# Target density of states near the Fermi level among crystals that contain indium

Among 11 crystals that contain indium, we look for one with a density of states near the Fermi level of 0.51 states/eV per atom within 0.02 states/eV per atom. The density of states near the Fermi level is calculated for one candidate at a time with PBE in Quantum ESPRESSO 7.5.

Previous calculations give the mean nearest-neighbour distance of all candidates. They are shown in the following table.

| candidate | structure | mean nearest-neighbour distance (Å) |
|---|---|---|
| InNi | R-3m | 2.689 |
| Sc3InN | Pm-3m | 2.420 |
| InBBiAs | R3m | 2.317 |
| In2CdGe2 | I4_1/amd | 2.890 |
| In8CuAu | C222 | 2.797 |
| NaInO | P4/mmm | 2.307 |
| TiIn | CsCl type | 2.930 |
| InAgSe2 | P4/mmm | 2.812 |
| InCuAgPd3 | P3m1 | 2.699 |
| Ti2InS3 | P-3m1 | 2.610 |
| In2AsN | P-4m2 | 2.357 |

Among crystals that contain indium, a larger mean nearest-neighbour distance mostly goes with a higher density of states near the Fermi level. This is known from earlier results. We use it to choose the next candidate.

The first candidate is NaInO, with a density of states near the Fermi level of 0.22 states/eV per atom.

The result is below the target. A larger mean nearest-neighbour distance is chosen next: Sc3InN, with 2.420 Å, which gives 0.50 states/eV per atom.

The result agrees with the target of 0.51 states/eV per atom within the tolerance. This crystal is the one looked for.